The task is to find, among 8 crystals that contain sulfur, a crystal whose minimum direct gap is 0.399 eV, allowing a deviation of 0.070 eV. We calculate the candidates one after another with PBEsol in SIESTA. Before we begin, it is helpful to see the formation energy of each candidate. The values in the table come from earlier calculations.

| candidate | formation energy (eV/atom) |
|---|---|
| Cs2PtS2 (Immm) | −1.1435 |
| Zn4Te2SeS (Cm) | −0.4352 |
| Mg2CdSe2S (Cmc2_1) | −1.0630 |
| Zn4HgS5 (R3m) | −0.6228 |
| Zn3CdS4 (P-43m) | −0.7664 |
| Rb2TaAgS4 (Fddd) | −1.1611 |
| Pb5Te4S (I4/mmm) | −0.4266 |
| Cd7Se2S5 (R3m) | −0.6244 |

Within crystals that contain sulfur, earlier results show that the minimum direct gap is mostly smaller when the formation energy is higher. This observation guides the choice that follows.

1. Our starting candidate is Zn4HgS5, whose minimum direct gap is found to be 1.040 eV.
2. Since the value is too high, the next candidate should have a higher formation energy. We take Pb5Te4S (−0.4266 eV/atom) and find 0.379 eV.

Its value matches the target of 0.399 eV within the tolerance, so this crystal is the one we sought.